Tuning the density of CaF2 (fluorite) by biaxial strain in the (001) plane

For CaF2 (fluorite), the question was at which biaxial strain in the (001) plane its density would equal 3.06 g/cm³, to within 0.01 g/cm³. Runs with PBE in Quantum ESPRESSO were made to answer it. Only the settings -1, 0, +1 and +2 % were available for the runs.

The first run, at -1 %, gave 3.15 g/cm³.

Because stretching a crystal usually lowers its density, and the value obtained so far was too high, the appropriate next setting was +1 %. It gave 3.06 g/cm³. Since this fell within the tolerance, the search stopped after two runs.